One candidate at a time, PET-OMat-S+D3(BJ) runs in UPET 0.3.1 look for a crystal among 9 crystals that contain magnesium with a shear modulus of 154.4 GPa, within 0.8 GPa.

The table lists the mean nearest-neighbour distance of each candidate, as known from earlier calculations.

| candidate | structure | mean nearest-neighbour distance (Å) |
|---|---|---|
| K2MgSnF6 | C2/m | 2.266 |
| MgAlSbTe | R3m | 2.692 |
| Mg2ZnCl6 | C2/m | 2.486 |
| MgCdGe2P4 | I-4 | 2.381 |
| MgGeN2 | R-3m | 2.078 |
| Mg2Ge2Sb3As | C2 | 2.571 |
| MgZnSe2 | P3m1 | 2.481 |
| Mg4Te3S | Cm | 2.611 |
| MgZn4Se4S | R3m | 2.426 |

Earlier results for crystals that contain magnesium show that a larger mean nearest-neighbour distance mostly goes with a lower shear modulus, which guides the choice.

1. Starting with Mg2Ge2Sb3As, the calculated shear modulus is 18.9 GPa.
2. The result is too low. Next comes MgGeN2, whose mean nearest-neighbour distance is smaller (2.078 Å). It gives 154.8 GPa.

With 154.8 GPa, MgGeN2 meets the target of 154.4 GPa after two runs.